Which of 12 copper-doped crystals has a substitution energy of 2.107 eV, within 0.050 eV? To find out, the substitution energy was calculated for one candidate after another with PBEsol in VASP 6.6.1. The table below lists the distance to the site's neighbours of each candidate, taken from earlier calculations.

\begin{tabular}{lrrr}
\hline
candidate & crystal structure & defect & mean distance to neighbours (Å) \\
\hline
Al2O3 & R-3c & Cu-doped, cell of 40 atoms & 1.99 \\
Al2Pt & I4/mmm & Cu-doped, +1\% biaxial strain in the (001) plane, cell of 24 atoms & 2.52 \\
Co4Si3Ge & R3 & Cu-doped, cell of 32 atoms & 2.57 \\
MgZn3Se2S2 & P3m1 & Cu-doped, cell of 32 atoms & 2.37 \\
SnPbSeS & R3m & Cu-doped, cell of 28 atoms & 2.74 \\
TiCrP & P-62m & Cu-doped, cell of 27 atoms & 2.62 \\
CdSnO3 & Pnma & Cu-doped, cell of 40 atoms & 2.59 \\
Pt2Si & I4/mmm & Cu-doped, cell of 24 atoms & 2.67 \\
AuPt3 & Cu3Au type & Cu-doped, cell of 32 atoms & 2.74 \\
MgZn5Se3S3 & P3m1 & Cu-doped, cell of 36 atoms & 2.35 \\
V6GaSi & Pm-3 & Cu-doped, cell of 32 atoms & 2.62 \\
MgAg3 & I4/mmm & Cu-doped, cell of 32 atoms & 2.83 \\
\hline
\end{tabular}

For copper-doped crystals, earlier results suggest that a larger distance to the site's neighbours usually goes with a lower substitution energy. This trend helped to decide which candidate to try next.

The first candidate is Cu-doped Co4Si3Ge, and its substitution energy comes out as 1.419 eV.

As this is too low, a crystal with a smaller distance to the site's neighbours was needed, and Cu-doped Al2Pt, at 2.52 Å, gives 2.129 eV.

This is within the tolerance, so this crystal is the one that was being looked for.